The aim is to find, among 11 crystals of space group I-4m2, a crystal with an effective electron mass of 0.423 mₑ, to within 0.020 mₑ. Each candidate is calculated in turn with PBE in VASP 6.6.1. I start from the minimum direct gaps of the candidates, which earlier calculations provide:

| candidate | minimum direct gap (eV) |
|---|---|
| Al2Ga3As5 | 0.72 |
| Al2Ga3P5 | 1.57 |
| Mg5TeSe4 | 2.00 |
| Al3Ga2As5 | 0.99 |
| LaTaGe2O8 | 3.00 |
| Al2Ga3N5 | 2.30 |
| Be5TeS4 | 1.86 |
| Zn5Te2S3 | 0.98 |
| La2Zr3ZnO10 | 2.77 |
| Be4CdSe5 | 2.27 |
| Sc2GeS4 | 1.04 |

Among crystals of space group I-4m2, a larger minimum direct gap has mostly gone with a larger effective electron mass in earlier results. This guides which candidate I try next. I start with Al2Ga3N5, which gives 0.211 mₑ. That is too low, so I turn to a crystal with a larger minimum direct gap: LaTaGe2O8, at 3.00 eV. It gives 0.410 mₑ. It matches the target of 0.423 mₑ, and I stop after two runs.